Among 17 crystals with the rock-salt structure, one with a shear modulus of 54.75 GPa to within 5.00 GPa was sought. Candidates were calculated one at a time with PET-OMat-S in UPET.

For reference, the table below lists the volume per atom of all candidates, taken from earlier calculations.

```json
[
  {"candidate": "ZrB", "volume per atom (Å³)": 14.75},
  {"candidate": "SiSb", "volume per atom (Å³)": 22.39},
  {"candidate": "BaO", "volume per atom (Å³)": 22.08},
  {"candidate": "TaP", "volume per atom (Å³)": 16.17},
  {"candidate": "YS", "volume per atom (Å³)": 21.10},
  {"candidate": "SnTe", "volume per atom (Å³)": 32.84},
  {"candidate": "VC", "volume per atom (Å³)": 9.01},
  {"candidate": "BaS", "volume per atom (Å³)": 33.66},
  {"candidate": "ScS", "volume per atom (Å³)": 17.79},
  {"candidate": "ScSe", "volume per atom (Å³)": 20.59},
  {"candidate": "ZnO", "volume per atom (Å³)": 10.22},
  {"candidate": "ZrN", "volume per atom (Å³)": 12.13},
  {"candidate": "SnSe", "volume per atom (Å³)": 27.77},
  {"candidate": "LaAs", "volume per atom (Å³)": 29.73},
  {"candidate": "YSe", "volume per atom (Å³)": 24.00},
  {"candidate": "PbSe", "volume per atom (Å³)": 30.04},
  {"candidate": "NbC", "volume per atom (Å³)": 11.43}
]
```

Among crystals with the rock-salt structure, a larger volume per atom has mostly gone with a lower shear modulus in earlier results, and the choice of candidates follows this trend. For YSe, the first candidate, the result is 17.05 GPa. Since the value falls short, a candidate with a smaller volume per atom comes next. That is ScS (17.79 Å³), which gives 39.90 GPa. A straight line through the last two results puts the target at a volume per atom of about 13.75 Å³. Of the remaining candidates, ZrB comes nearest (14.75 Å³) and gives 54.50 GPa. The search thus ends with this crystal, which meets the target within the tolerance.